This entry seeks, among 12 crystals that contain arsenic, one with a bulk modulus of 56.56 GPa, within 2.00 GPa. The bulk modulus is calculated for one candidate at a time with PET-OMat-S in UPET. From earlier calculations, the mean nearest-neighbour distance of every candidate is already known:

| candidate | mean nearest-neighbour distance (Å) |
|---|---|
| CsRbFe4As4 (Cmmm) | 2.599 |
| Al3Ga2InAsP5 (Cm) | 2.407 |
| Ga2AsP (P3m1) | 2.416 |
| Al2InSbAs2 (P3m1) | 2.536 |
| Sr3As2 (Immm) | 3.121 |
| AlIn7Sb5As3 (P3m1) | 2.738 |
| AlIn4Sb4As (P1) | 2.698 |
| K6AsP (P-6m2) | 3.360 |
| Sc3AlGa4As8 (Pm) | 2.517 |
| In6SbAsP4 (Pm) | 2.609 |
| ZnSiAsP (Cc) | 2.329 |
| MgSiSbAs (I2_12_12_1) | 2.522 |

For crystals that contain arsenic, earlier results show that the bulk modulus is mostly lower where the mean nearest-neighbour distance is larger. This rule guides which candidate comes next. A first calculation, for MgSiSbAs, yields 48.86 GPa. Since the result falls short of the target, Al3Ga2InAsP5 follows, its mean nearest-neighbour distance being smaller at 2.407 Å. The result is 72.10 GPa. From a linear estimate the target lies near a mean nearest-neighbour distance of 2.484 Å. Among the candidates left, Sc3AlGa4As8 at 2.517 Å is closest. It returns 55.63 GPa. That value meets the target of 56.56 GPa, so this crystal is the one looked for.